The maximum atomic spin moment was to come to 2.486 μB, within 0.060 μB, for one of 10 crystals that contain chromium. The candidates were calculated singly with PBEsol in VASP. Values of the volume per atom from earlier calculations are given below for all candidates.

| candidate | volume per atom (Å³) |
|---|---|
| CrSb2 (Pnn2) | 21.917 |
| CrGe (zinc blende) | 20.733 |
| Cr4CN3 (Cmmm) | 8.299 |
| CrSb2 (I4/mcm) | 19.404 |
| MnCrB4 (Pmmm) | 7.353 |
| Li4Cr3NiO8 (R-3m) | 8.539 |
| TaNbCrN3 (Imm2) | 9.915 |
| MnCr2Sb3 (P-3m1) | 19.085 |
| CrPb2 (P6_422) | 24.546 |
| CrFeCu4Ge2 (R-3m) | 12.673 |

For crystals that contain chromium, a larger volume per atom had mostly gone with a larger maximum atomic spin moment in earlier results, and this was used to decide which candidate to try. First, CrSb2 (I4/mcm) was calculated: 1.983 μB. This was too low, so a crystal with a larger volume per atom came next: CrPb2, whose volume per atom was 24.546 Å³. It gave 3.787 μB. From the last two results, a linear estimate placed the target near a volume per atom of 20.838 Å³. The candidate closest to this, CrGe with 20.733 Å³, gave 2.264 μB. A straight line through the last two results put the target at a volume per atom of about 21.289 Å³. Of the candidates left, CrSb2 (Pnn2) came nearest, at 21.917 Å³, and gave 2.472 μB. That result was within the tolerance, and the search among the crystals ended with this one.